Using PBEsol calculations in VASP, one crystal at a time, we look among 14 films that contain magnesium for a band gap of 2.840 eV, within 0.100 eV. For each candidate, the mean nearest-neighbour distance has been calculated before, and we gather these values in the table below.

| candidate | crystal structure | film | mean nearest-neighbour distance (Å) |
|---|---|---|---|
| MgTe(10-10) | P6_3mc | 11.8 Å | 2.73 |
| Sr5Mg(10-10) | R32 | 6.0 Å | 3.56 |
| CaMgTa2N4(110) | – | 9 Å, Ca at the surface | 2.12 |
| Mg2Zn(001) | C2/m | 7.1 Å | 2.75 |
| MgSiO3(100) | C2/m | 6.2 Å | 1.72 |
| MgTiO3(0001) | R-3 | 13.9 Å | 1.89 |
| LiMgN(101) | P4_2/mmc | 5.8 Å | 2.08 |
| MgZnCdO3(100) | P2_1/m | 16.4 Å | 2.10 |
| MgTi2SnO6(0001) | – | 9 Å, Sn at the surface | 1.92 |
| MgZn2O3(010) | Imm2 | 4.8 Å | 1.88 |
| MgZn5O6(100) | C2 | 14.5 Å | 1.94 |
| MgMn2GaGe2(001) | – | 13 Å, Ga at the surface | 2.57 |
| MgS2(11-20) | R-3m | 3.9 Å | 2.20 |
| MgBeHgS3(11-20) | P3m1 | 3.9 Å | 2.20 |

Earlier results for films that contain magnesium show that mean nearest-neighbour distance and band gap mostly move in opposite directions, so that a larger mean nearest-neighbour distance tends to go with a smaller value of band gap. We use this to guide the choice among the candidates.

For MgTiO3(0001), our first candidate, the result is 3.542 eV.

This is too high, so we turn to a crystal with a larger mean nearest-neighbour distance: CaMgTa2N4(110), whose mean nearest-neighbour distance is 2.12 Å. It gives 0.000 eV.

A straight line through the last two results puts the target at a mean nearest-neighbour distance of about 1.94 Å. Of the candidates left, MgZn5O6(100) comes nearest with 1.94 Å, and it gives 1.261 eV.

We are below the target and therefore move to a smaller mean nearest-neighbour distance. For MgTi2SnO6(0001), at 1.92 Å, we find 2.841 eV.

The result meets the condition, so this is the crystal sought, found after four runs.